At which biaxial strain in the (001) plane does the minimum optical phonon frequency of ZrHf3O8 (I-42m) equal 75.0 cm⁻¹, within 0.9 cm⁻¹? Calculations with PBEsol in the unnamed plane-wave code settle it. Settings are fixed in advance. They are -2, -1, 0 and +1 %, and runs are possible at these only.

First run: at 0 %, the value is 66.7 cm⁻¹. The value is too low. With only one run, the right direction is unclear. The second run, at −1 %, gives 71.8 cm⁻¹. The last two runs suggest, on a straight line, a setting of about −1.6 %. The nearest available one is −2 %. At −2 %, the value is 75.0 cm⁻¹. This is within the tolerance. The search ends.